The question is at which pressure the density of TiMo (R-3m) comes to 7.80 g/cm³, within 0.02 g/cm³. It is settled by AM05 calculations run in VASP. Runs are possible only at 0, 1.5, 3 and 6 GPa.

A first calculation at 3 GPa yields 7.75 g/cm³.

Next run: 6 GPa, chosen because the value is too low and pressure raises the density. It gives 7.87 g/cm³.

No setting meets the target of 7.80 g/cm³. The results of 3 GPa and 6 GPa, neighbouring settings, lie on either side of it, but neither is within the tolerance. Closest is 3 GPa, with 7.75 g/cm³. A straight line between the two results reaches 7.80 g/cm³ at about 4.2 GPa.